# InS (Pnnm): the pressure needed for a target minimum direct gap

Target: a minimum direct gap of 1.251 eV, within 0.010 eV, for InS (Pnnm). Setting varied: pressure. Method: WC in Quantum ESPRESSO 7.5. Before these calculations, all structures had been relaxed with PBEsol. No setting other than 0, 1, 2 and 3 GPa can be run.

Starting at 0 GPa, the value is 1.454 eV.

The opening run, at an extreme setting, gave too high a value. That leaves settings on a single side. Next is 1 GPa, with a result of 1.361 eV.

A straight line through the last two runs reaches the target at about 2.2 GPa. The nearest available setting, 2 GPa, gives 1.301 eV.

A straight line through the two latest results meets the target near 2.8 GPa, so the next run uses 3 GPa and gives 1.257 eV.

This matches the target within the tolerance. The search ends here, after four runs.

Each run mentioned above appears in the table below, earliest first.

\begin{tabular}{lr}
\hline
pressure (GPa) & minimum direct gap (eV) \\
\hline
0 & 1.454 \\
1 & 1.361 \\
2 & 1.301 \\
3 & 1.257 \\
\hline
\end{tabular}